Biaxial strain in the (001) plane as a handle on the mean nearest-neighbour distance of Si (diamond)

We look for the biaxial strain in the (001) plane at which Si (diamond) has a mean nearest-neighbour distance of 2.3572 Å, within 0.0009 Å, using SCC-DFTB in DFTB+. Runs are possible only at the following settings: -1, -0.5, 0, +0.5 and +1 %.

At 0 %, the first result is 2.3641 Å. So far the result is too high, and stretching a crystal usually moves its atoms apart. That points to -1 % as the next setting. It gives 2.3551 Å. With the target between the results at -1 % and 0 %, we choose -0.5 % next and obtain 2.3596 Å. Between -1 % and -0.5 % the result crosses the target of 2.3572 Å, yet neither setting is close enough. The best we can offer is -1 %, which gives 2.3551 Å. Interpolating linearly between the two gives an estimate of about -0.77 %.

The following table gives each of these runs in turn, from first to last.

```
strain (%),mean nearest-neighbour distance (Å)
0,2.3641
-1,2.3551
-0.5,2.3596
```